Tuning the volume per atom of Lu2YSc3O9 (P3m1) by biaxial strain in the (0001) plane

To establish the biaxial strain in the (0001) plane at which the volume per atom of Lu2YSc3O9 (P3m1) equaled 11.996 Å³ to within 0.030 Å³, a series of PBEsol calculations was run in VASP 6.6.1. Only the settings -3, -1.5, 0, +1.5 and +3 % were available for the calculations.

The starting point was 0 %, with a result of 11.838 Å³. It is known that stretching a crystal usually gives it more volume. As the current value was too low, +1.5 % was tried next and yielded 11.985 Å³. With this value within the tolerance, the search ended.